## Solution: choosing the biaxial strain in the (010) plane that gives Al3GaInP5 (Imm2) its wanted in-plane stress

Using PBEsol in VASP 6.6.1, runs at several settings of biaxial strain in the (010) plane are made until the in-plane stress of Al3GaInP5 (Imm2) lies within 0.400 GPa of 1.689 GPa. Runs can be done only at -2.4, -1.2, +1.2 and +2.4 %.

A first calculation at −2.4 % yields −4.028 GPa. So far the result is too low, and more stretching needs more tensile stress. This points to −1.2 % as the next setting. It gives −2.002 GPa. Next comes +1.2 %, the available setting nearest to +1.0 %, where a straight line through the last two runs reaches the target. It gives 1.947 GPa. This is within the tolerance, so the search ends here.